# KNbO3 (cubic perovskite): reaching a target band gap by varying the isotropic strain

Search for KNbO3 (cubic perovskite): at what isotropic strain is the band gap equal to 1.58 eV, within 0.02 eV? Each run is an r2SCAN calculation in the unnamed code. Runs are available only at -1.17, 0, +1.5 and +5.32 %.

Starting at 0 % gives 1.95 eV.

This is above the target. To find the direction, a second run is made at +5.32 %. It gives 1.57 eV. That is close enough to 1.58 eV. Search done after two runs.